# A crystal with a chosen minimum direct gap among crystals of space group P-3m1

Among 12 crystals of space group P-3m1, we look for a crystal whose minimum direct gap equals 3.4 eV within 0.1 eV. Each candidate is calculated in turn with TASK in GPAW 26.7.0. All crystal structures are relaxed beforehand with PBEsol. The table collects the mean atomic mass of the candidates, which we know before starting.

\begin{tabular}{lr}
\hline
candidate & mean atomic mass (u) \\
\hline
SrMg2Bi2 & 111 \\
BaCd2P2 & 85 \\
Mg4CdSnO6 & 35 \\
Pb3Se2S & 135 \\
Sr3ZrTi2O9 & 40 \\
Ba3ZrTi2O9 & 50 \\
Ca3ZrTi2O9 & 30 \\
SrZn2N2 & 49 \\
GePb2S3 & 97 \\
CaZn2As2 & 64 \\
CaCd2Sb2 & 102 \\
SrZn2P2 & 56 \\
\hline
\end{tabular}

In earlier results for crystals of space group P-3m1, the minimum direct gap is mostly smaller where the mean atomic mass is higher. This guides which candidate we examine next. A first calculation for BaCd2P2 gives 1.7 eV. The value falls short of the target, and we choose Ca3ZrTi2O9, whose mean atomic mass is lower at 30 u. It gives 3.4 eV. This crystal meets the requirement, and no further candidates need checking.